Among 12 crystals that contain zirconium, a crystal with an elastic constant C33 of 199 GPa (tolerance 9 GPa) is sought. Each candidate is calculated separately with MACE-MPA-0 in MACE. The volume per atom of each candidate, known from earlier calculations, is listed below.

<table>
<tr><th>candidate</th><th>volume per atom (Å³)</th></tr>
<tr><td>NaLiZrMoO6 (R3)</td><td>12.1</td></tr>
<tr><td>ZrC (wurtzite)</td><td>15.2</td></tr>
<tr><td>Zr3NbO8 (I4/mmm)</td><td>11.2</td></tr>
<tr><td>ZrNiSi4 (R-3m)</td><td>15.8</td></tr>
<tr><td>CaLu2ZrCu4 (R-3m)</td><td>19.8</td></tr>
<tr><td>Zr2InB (P6_3/mmc)</td><td>19.3</td></tr>
<tr><td>Zr6NbN7 (R-3m)</td><td>12.1</td></tr>
<tr><td>Zr2Hf2SnO10 (R-3m)</td><td>11.2</td></tr>
<tr><td>ZrCoNiSi2 (I-4m2)</td><td>13.6</td></tr>
<tr><td>Zr2VN3 (I4/mmm)</td><td>11.4</td></tr>
<tr><td>Ba3ZrNb2O9 (P-3m1)</td><td>14.7</td></tr>
<tr><td>ZrTaSi2 (R-3m)</td><td>17.9</td></tr>
</table>

Earlier results for crystals that contain zirconium show that those with a larger volume per atom mostly have a lower elastic constant C33. This guides the choice of candidates. Starting with ZrCoNiSi2, the calculation yields an elastic constant C33 of 285 GPa. To lower the result, ZrNiSi4 is chosen, whose volume per atom is larger (15.8 Å³). Its value is 247 GPa. The two most recent results, on a straight line, reach the target at a volume per atom of approximately 18.6 Å³. Calculated next: Zr2InB (19.3 Å³), with 182 GPa. A straight line through the last two results puts the target at a volume per atom of about 18.4 Å³. Of the remaining candidates, ZrTaSi2 (17.9 Å³) comes nearest. It gives 195 GPa. This crystal meets the criterion, which concludes the search.